## Sc4InB2N7 (Cm): biaxial strain in the (001) plane required for a given band gap

Task: find the biaxial strain in the (001) plane at which the band gap of Sc4InB2N7 (Cm) reaches 1.091 eV, within 0.010 eV. Calculations use BLYP in SIESTA. Prior to these calculations, all structures had been relaxed with PBE. The search is confined to -1, -0.5, 0, +0.5 and +1 %, since runs are possible at these settings only.

Run 1 at 0 %: 0.947 eV. This is too low, and the direction is not yet known. A second run at +1 % gives 1.085 eV. That meets the target of 1.091 eV within the set tolerance, so no further runs are needed.